## Selecting from films with (111) faces that contain silicon by electron affinity

This section searches 8 films with (111) faces that contain silicon for one with an electron affinity of 1.549 eV, within 0.100 eV, calculating one candidate at a time with r2SCAN in VASP 6.6.1.

Listed below is the band gap for each candidate, as found in earlier calculations.

```json
[
  {"candidate": "Mg2Si(111)", "crystal structure": "antifluorite", "film": "14.6 Å", "band gap (eV)": 0.7},
  {"candidate": "Si3F(111)", "crystal structure": "–", "film": "9 Å, H-capped, F at the surface", "band gap (eV)": 1.1},
  {"candidate": "Si(111)", "crystal structure": "diamond", "film": "9.4 Å, H-capped", "band gap (eV)": 1.4},
  {"candidate": "Ba2Si(111)", "crystal structure": "antifluorite", "film": "13.9 Å", "band gap (eV)": 0.4},
  {"candidate": "Si3Cl(111)", "crystal structure": "–", "film": "9 Å, H-capped, Cl at the surface", "band gap (eV)": 1.2},
  {"candidate": "Ca2Si(111)", "crystal structure": "antifluorite", "film": "4.1 Å", "band gap (eV)": 0.9},
  {"candidate": "Si3H(111)", "crystal structure": "–", "film": "9 Å, H-capped, H at the surface", "band gap (eV)": 1.3},
  {"candidate": "Si3Br(111)", "crystal structure": "–", "film": "9 Å, H-capped, Br at the surface", "band gap (eV)": 1.1}
]
```

Among films with (111) faces that contain silicon, a larger band gap has mostly gone with a larger electron affinity in earlier results, and the search uses this as a guide. A first calculation, for Si(111), yields an electron affinity of 3.616 eV. For Ca2Si(111), chosen for its smaller band gap of 0.9 eV after a result that was too high, the calculation gives 1.915 eV. From a linear estimate through the last two results, the target lies near a band gap of 0.8 eV. The closest remaining candidate is Mg2Si(111), at 0.7 eV, which gives 2.645 eV. The result for Mg2Si(111) moved away from the target, against the rule of thumb, so the band gap is not all that counts. The search continues. Since the result is too high, the next candidate has a smaller band gap. Ba2Si(111), with 0.4 eV, gives 1.533 eV. This is the crystal that was looked for, and the search ends here.